To identify which of 10 crystals of space group P2/m has a maximum zone-centre phonon frequency without LO shift of 266 cm⁻¹ within 10 cm⁻¹, we compute the maximum zone-centre phonon frequency without LO shift of individual candidates sequentially with PET-OMat-S in UPET 0.3.1. Earlier calculations provide the mean nearest-neighbour distance for every candidate, as summarised in the following table.

<table>
<tr><th>candidate</th><th>mean nearest-neighbour distance (Å)</th></tr>
<tr><td>TiTaPt2Si4</td><td>2.5307</td></tr>
<tr><td>HfTi2CrN4</td><td>2.1363</td></tr>
<tr><td>ZrTi2WN4</td><td>2.1485</td></tr>
<tr><td>NiAgSe2S2</td><td>2.3305</td></tr>
<tr><td>TiNi2WSi4</td><td>2.4094</td></tr>
<tr><td>Fe3Cu4Pd3Pt2</td><td>2.6147</td></tr>
<tr><td>Cr3RuAs4</td><td>2.5258</td></tr>
<tr><td>Hf3WO8</td><td>2.0839</td></tr>
<tr><td>ZrHf2MoN4</td><td>2.2304</td></tr>
<tr><td>Mn3Co2Ni4Pt3</td><td>2.5925</td></tr>
</table>

Within crystals of space group P2/m, a larger mean nearest-neighbour distance has mostly been found together with a lower maximum zone-centre phonon frequency without LO shift in previous results, and this observation informs which candidate is examined next.

1. The initial candidate, HfTi2CrN4, returns a maximum zone-centre phonon frequency without LO shift of 613 cm⁻¹.
2. The result being too high, the search proceeds to TiTaPt2Si4, whose mean nearest-neighbour distance of 2.5307 Å is larger. It returns 392 cm⁻¹.
3. The value lies above the target. The next candidate, Fe3Cu4Pd3Pt2, has a larger mean nearest-neighbour distance of 2.6147 Å and gives 222 cm⁻¹.
4. The linear estimate based on the preceding two results gives a mean nearest-neighbour distance of roughly 2.5930 Å. We therefore calculate Mn3Co2Ni4Pt3 (2.5925 Å), the closest remaining candidate, and obtain 259 cm⁻¹.

The target is reached by Mn3Co2Ni4Pt3, which gives 259 cm⁻¹, after four runs in total.